### Shear strain between [001] and [110] required for a target mean nearest-neighbour distance in CdTe (zinc blende)

At which shear strain between [001] and [110] does the mean nearest-neighbour distance of CdTe (zinc blende) come to 2.805 Å, to within 0.001 Å? Calculations with PBEsol in ABINIT are used to find out. Calculations are available only at the following settings: 0, +1.5, +3 and +4.5 %.

At +4.5 %, the calculated value is 2.801 Å.

Run 1 was made at an extreme setting. Its result falls short of the target, which leaves the settings on one side as the only candidates. +3 % follows and yields 2.805 Å.

This meets the target: at +3 % the value is 2.805 Å, after two runs in total.